We look for the strain along [010] under uniaxial stress that brings the volume per atom of KNaTiO3 (C2/c) to 14.06 Å³ within 0.02 Å³, calculating with PET-OMAD-S in UPET. We can perform runs at -3, -1.5, 0, +1.5 and +3 %, but at no other settings.

At 0 %, the starting point, the calculation gives 14.22 Å³. The present result is too high, and stretching a crystal usually gives it more volume. This points to −3 % as the next setting. There the value comes out at 14.00 Å³. Assuming a straight-line dependence through the last two runs, the target would be met at about −2.2 %. At −1.5 %, the nearest available setting, the result is 14.11 Å³. No available setting meets the target. The neighbouring settings −3 % and −1.5 % give results on either side of 14.06 Å³, yet both fall outside the tolerance. Of the two, −1.5 % comes closest at 14.11 Å³, and linear interpolation places the target at about −2.2 %.